This entry records the search for the share of Ge replaced by Si at which the band gap of MgGeN2 (Pna2_1) reaches 3.299 eV, within 0.070 eV. Each run is a PBE calculation performed in GPAW. Calculations are available only at the following settings: 0, 25, 50, 75 and 100 %.

The first run, at 75 %, gives 3.566 eV. The value is too high, and one run alone does not indicate how the setting should change. A second calculation at 25 % yields 2.960 eV.

From the last two runs, a linear estimate puts the target at about 53 %. Of the settings available, 50 % lies closest, and there the result is 3.275 eV. The result is within the tolerance, so no further run is needed. In total, three runs were made.

Each of the preceding runs appears below, listed in the order of calculation.

| share replaced (%) | band gap (eV) |
|---|---|
| 75 | 3.566 |
| 25 | 2.960 |
| 50 | 3.275 |